rSCAN calculations in GPAW, one candidate at a time, are used to find which of 11 films with (010) faces reaches an electron affinity of 3.78 eV within 0.10 eV. All crystal structures had been relaxed with PBEsol prior to these calculations.

Previously calculated band gaps of the candidates are given below.

\begin{tabular}{lrrr}
\hline
candidate & crystal structure & film & band gap (eV) \\
\hline
BaCl2(010) & Pnma & 7.0 Å & 5.87 \\
Al4AsP3(010) & Cm & 5.9 Å & 0.55 \\
ScGa2InN4(010) & – & 12 Å, Sc at the surface & 1.29 \\
YGa2InN4(010) & – & 12 Å, Y at the surface & 0.93 \\
In3Sb2As(010) & Imm2 & 13.5 Å & 0.64 \\
GaInN2(010) & – & 12 Å, In at the surface & 0.84 \\
Ga4Sb2AsP(010) & Cm & 6.2 Å & 0.29 \\
Si3GeC2(010) & Cc & 10.1 Å & 0.16 \\
AlGa3SbAs3(010) & Cm & 4.1 Å & 1.78 \\
CuAsS(010) & Pnma & 5.6 Å & 1.08 \\
Al2GaAsP2(010) & Imm2 & 17.6 Å & 1.26 \\
\hline
\end{tabular}

Among films with (010) faces, a larger band gap has mostly gone with a smaller electron affinity in earlier results, and this guides the search.

1. For Si3GeC2(010), the first candidate, the electron affinity is 4.87 eV.
2. The value is too high. AlGa3SbAs3(010), with a larger band gap (1.78 eV), gives 3.71 eV.

This crystal meets the target of 3.78 eV, ending the search after two runs.